Objective: find the biaxial strain in the (100) plane at which the minimum direct gap of LaYV2O8 (I-4) reaches 2.78 eV within 0.01 eV. Each run is a PBEsol calculation in GPAW. Runs are available only at the following settings: -3, -2, -1 and 0 %.

Run 1, at 0 %: 2.85 eV. The first run used a setting at one end of the available range and gave a value above the target. Only settings on one side remain. The next run uses -1 % and gives 2.82 eV. A straight line through the two most recent results crosses the target at approximately -2.3 %. Calculated at -2 %: 2.78 eV. The search is terminated: the tolerance is satisfied after three runs.